Matching a wanted mean nearest-neighbour distance within crystals that contain lead

We have 12 crystals that contain lead and want one whose mean nearest-neighbour distance is 1.893 Å, give or take 0.050 Å. The mean nearest-neighbour distance is calculated with PET-OMat-S in UPET 0.3.1, one candidate at a time.

Here is the mean atomic mass of each candidate, which we already know:

| candidate | structure | mean atomic mass (u) |
|---|---|---|
| Sn2Pb4Te4SeS | Cm | 140.6 |
| Ag2SiPbO4 | P-6m2 | 64.4 |
| SiPbO3 | cubic perovskite | 56.7 |
| CsPbHCO3 | P-6m2 | 57.3 |
| Si5PbC6 | P31m | 35.0 |
| SrZrGa2Pb2 | Amm2 | 122.1 |
| SnPb2Te2Se | Imm2 | 144.5 |
| La6MgPb | Cm | 133.1 |
| Ti2Sn2Pb3C3 | P3m1 | 99.1 |
| SiPb3 | P6_3mc | 162.4 |
| RuPbP2 | R3m | 92.6 |
| ZrTiPb2O6 | R3m | 64.9 |

We lean on earlier results for crystals that contain lead, in which a higher mean atomic mass mostly goes together with a larger mean nearest-neighbour distance.

The first candidate is Ag2SiPbO4, and it gives 2.050 Å.

That is too high, so we moved to a crystal with a lower mean atomic mass: CsPbHCO3, at 57.3 u. It gives 1.888 Å.

That matches the target of 1.893 Å, so this crystal is our answer and the search is done.